Biaxial strain in the (111) plane and the band gap of MgO (rock salt)

Calculations with PBE+D3(BJ) in Quantum ESPRESSO 7.5 are used to determine the biaxial strain in the (111) plane at which MgO (rock salt) has a band gap of 4.892 eV, within 0.030 eV. Because the runs were restricted to -1, 0, +1 and +2 %, intermediate settings are not considered here.

The first run, at 0 %, gives 4.783 eV. With the result below the target and no direction yet known, a second run at +2 % is needed. It gives 4.334 eV. The previous step was in the wrong direction. A run on the opposite side, at -1 %, yields 4.908 eV. Since the target of 4.892 eV is met within the tolerance, the search stops here.